**Target mean nearest-neighbour distance for TiN (rock salt): search over strain along [111] under uniaxial stress**

For TiN (rock salt), the strain along [111] under uniaxial stress is varied until the mean nearest-neighbour distance comes to 2.113 Å within 0.001 Å. Runs use Quantum ESPRESSO 7.5 with PBE. The available settings are -3.6, -2.4, -1.2 and 0 %. Runs at other settings are not possible.

A first run at 0 % yields 2.124 Å.

The current value is too high. Since stretching a crystal usually moves its atoms apart, the next run uses -2.4 %, which gives 2.116 Å.

Drawing a straight line through the last two runs puts the target at about -3.3 %. The run at -3.6 %, nearest to it, gives 2.113 Å.

The result lies within the tolerance of the target, and the search stops after three runs.